Question: which of 11 crystals of space group Immm has a longitudinal speed of sound of 3.7 km/s, within 0.3 km/s? We calculate the longitudinal speed of sound with PBE in VASP, one candidate at a time.

Here is the mean nearest-neighbour distance of each candidate, known from earlier calculations:

| candidate | mean nearest-neighbour distance (Å) |
|---|---|
| MgScB4 | 2.02 |
| Al2CuAg2 | 2.67 |
| TaBi2SbO8 | 2.05 |
| Zr2HfN3 | 2.27 |
| Mg6SiGe2 | 2.76 |
| MgTiB4 | 1.98 |
| Pb5SeS4 | 3.00 |
| Mg4ZnO5 | 2.12 |
| Si2GeSnO8 | 1.84 |
| Pb5Se4S | 3.07 |
| Hf2GeSnO8 | 2.00 |

Earlier results on crystals of space group Immm link the two properties. Where the mean nearest-neighbour distance is larger, the longitudinal speed of sound is mostly lower, and this guides which candidate to try.

The first crystal calculated is Si2GeSnO8. Result: 8.6 km/s.

Since that is too high, we pick a crystal with a larger mean nearest-neighbour distance, namely Al2CuAg2 at 2.67 Å. It gives 4.6 km/s.

A straight line through the last two results puts the target at a mean nearest-neighbour distance of about 2.86 Å. Of the candidates left, Mg6SiGe2 comes nearest, at 2.76 Å, and gives 6.4 km/s.

Mg6SiGe2 went the wrong way, against the rule of thumb. The mean nearest-neighbour distance does not decide everything. We continue. Since that is too high, we pick a crystal with a larger mean nearest-neighbour distance, namely Pb5Se4S at 3.07 Å. It gives 3.3 km/s.

Join the last two results with a straight line and the target falls at a mean nearest-neighbour distance near 3.03 Å. We take Pb5SeS4, with 3.00 Å, and get 3.5 km/s.

This is the crystal that was sought, with a value matching 3.7 km/s.